The aim here is to find the biaxial strain in the (11-20) plane at which the volume per atom of SiO2 (P6_222) reaches 13.912 Å³ within 0.030 Å³, using BKS calculations in LAMMPS 22 Jul 2025. Runs are available at -3, -1.5, 0 and +1.5 % and at no other settings, which means the setting in question can only be one of these.

A first calculation at 0 % yields 13.813 Å³. It is known that stretching a crystal usually gives it more volume. With the current value too low, this pointed the search toward +1.5 %, and the run there gave 13.988 Å³. The settings 0 % and +1.5 % sit next to each other and their results enclose 13.912 Å³, but both fall outside the tolerance. Of the two, +1.5 % comes closest, at 13.988 Å³. A straight line drawn between the results meets the target at roughly +0.8 %.